Candidates are 10 crystals that contain antimony. Want mean nearest-neighbour distance at 2.7258 Å, within 0.0100 Å. PBE in VASP, one at a time. Table of candidates with their known mean atomic mass:

| candidate | structure | mean atomic mass (u) |
|---|---|---|
| Al2Ga2Sb2AsP | Pm | 67.85 |
| Al3Ga4Sb3As4 | R3m | 73.20 |
| Ba2Mn2Sb2O | P6_3/mmc | 92.01 |
| GeSnSb2Te2Se3 | Cm | 103.00 |
| Au2PdSn2Sb | P-4m2 | 143.26 |
| Ca2Au3Sb3O8 | R32 | 72.77 |
| Al3GaSb4 | P-43m | 79.71 |
| K4AgAuSb2 | C2/m | 88.09 |
| Al2Ga3Sb5 | Imm2 | 87.19 |
| Al2GaInSb4 | P-4m2 | 90.69 |

Among crystals that contain antimony, earlier results link a higher mean atomic mass to a larger mean nearest-neighbour distance in most cases. The choice follows this.

First calculation, Ba2Mn2Sb2O: 2.5732 Å. This is below the target, so a crystal with a higher mean atomic mass is next: GeSnSb2Te2Se3, with 103.00 u. It gives 2.7341 Å. This is the one. We stop here.